Here, MS2 calculations in VASP locate the strain along [001] under uniaxial stress that gives InBN2 (P-4m2) a mean nearest-neighbour distance of 1.7731 Å to within 0.0005 Å. Runs are possible at -1.5, 0, +1.5 and +3 % only.

A first run at +1.5 % returns 1.7787 Å. The current value is too high. It is known that stretching a crystal usually moves its atoms apart. This points the search to 0 %, and the run there gives 1.7756 Å. The last two runs, joined by a straight line, point to about -1.2 %. The search takes -1.5 %, the nearest available, and obtains 1.7732 Å. With this result inside the tolerance, the search concludes after three runs.